Which biaxial strain in the (0001) plane yields the wanted density in Ga2TeSe (R3m)

At what biaxial strain in the (0001) plane does the density of Ga2TeSe (R3m) reach 5.384 g/cm³, within 0.008 g/cm³? Calculations with PBE+D3(BJ) in GPAW 26.7.0 answer this. The available settings are -2.25, -1.5, -0.75 and 0 %. No others can be computed.

The first setting tried is 0 %. It yields 5.278 g/cm³.

The value so far is too low. Since stretching a crystal usually lowers its density, the next setting is −1.5 %. It gives 5.383 g/cm³.

This is within the tolerance. The search ends.